Calculations with r2SCAN in the unnamed plane-wave code determine the biaxial strain in the (11-20) plane that brings the volume per atom of Ti5Al2C3 (R-3m) to 13.131 Å³ within 0.040 Å³. Only the settings -2, -1, 0, +1 and +2 % are available for runs.

At -2 %: 12.738 Å³.

The result is too low, and stretching a crystal usually gives it more volume. The search therefore continues with 0 %, giving 13.147 Å³.

The search is complete after two runs, as this result lies within tolerance.